Screening crystals that contain ruthenium for a wanted value of the maximum atomic spin moment

The task is to find, among 8 crystals that contain ruthenium, one with a maximum atomic spin moment of 0.50 μB ± 0.09 μB. Candidates are calculated one after another with WC in Quantum ESPRESSO 7.5. Earlier calculations give the volume per atom for every candidate, as the following table shows.

| candidate | volume per atom (Å³) |
|---|---|
| MnCoNiRu (Pmmm) | 11.296 |
| TaRuPb2O6 (P4/mmm) | 12.745 |
| SrRuO3 (cubic perovskite) | 12.023 |
| MnCoRuSi (F-43m) | 11.814 |
| LaRu2BiO6 (R32) | 12.080 |
| CoNiPtRu (Pmmm) | 12.488 |
| FeCoRuSi (F-43m) | 11.744 |
| CoNiPdRu (Pmmm) | 12.459 |

In earlier results for crystals that contain ruthenium, those with a larger volume per atom mostly had a smaller maximum atomic spin moment. This trend is used to decide which candidate to try next. SrRuO3 is calculated first, and its maximum atomic spin moment is 0.77 μB. The result lies above the target, which points to a larger volume per atom. The next candidate is LaRu2BiO6, with 12.080 Å³, and it gives 0.51 μB. The deviation is within the tolerance. The crystal sought has therefore been found after two runs.